**Mean nearest-neighbour distance of AlBN2 (R3m) as a function of pressure**

At what pressure does the mean nearest-neighbour distance of AlBN2 (R3m) reach 1.642 Å, within 0.001 Å? Calculations with PBEsol in VASP 6.6.1 are used to answer this. Calculations are available only at 0, 2.5, 5 and 10 GPa.

At 2.5 GPa, the first run yields 1.638 Å. The value so far is too low. Since pressure usually brings the atoms closer together, the next setting is 0 GPa, which gives 1.642 Å. The result lies within the tolerance, so the search stops here.